The search covers 10 crystals of three elements, with the aim of finding a Young's modulus of 95 GPa (tolerance 20 GPa). Candidates were calculated one after another with PET-OMAD-S in UPET. The table below lists the formation energy of each candidate as known from earlier calculations.

| candidate | structure | formation energy (eV/atom) |
|---|---|---|
| Al6RhIr | P-6m2 | -0.497 |
| Ta2Pt6Si | P-6 | -0.556 |
| TiTa3C4 | P4/mmm | -0.795 |
| InGeB | P6_3/mmc | 0.424 |
| CdCu4S5 | R3m | -0.254 |
| HfTiC2 | P4/nmm | -0.919 |
| ZnAl2Pt | P-3m1 | -0.426 |
| CsK3H4 | Pm-3m | -0.186 |
| K5Ca2Bi3 | I4/mmm | -0.552 |
| LiAlGe | half-Heusler | -0.298 |

The choice of candidates relied on earlier results for crystals of three elements, in which the Young's modulus is mostly lower where the formation energy is higher.

Starting with CdCu4S5, the Young's modulus comes out as 48 GPa.

Since the value falls short of the target, ZnAl2Pt was taken next because of its lower formation energy of -0.426 eV/atom. The result is 48 GPa.

This is below the target, so a crystal with a lower formation energy was chosen next: K5Ca2Bi3, whose formation energy is -0.552 eV/atom. It gives 24 GPa.

Contrary to the expected trend, the result for K5Ca2Bi3 is further from the target. The formation energy is therefore not all that counts. Further candidates were calculated. Since the value falls short of the target, TiTa3C4 was taken next because of its lower formation energy of -0.795 eV/atom. The result is 422 GPa.

Linear estimate: a formation energy of about -0.595 eV/atom. Nearest remaining candidate: Ta2Pt6Si, with -0.556 eV/atom. Result: 95 GPa.

The result matches the target of 95 GPa within the tolerance, so this is the crystal sought.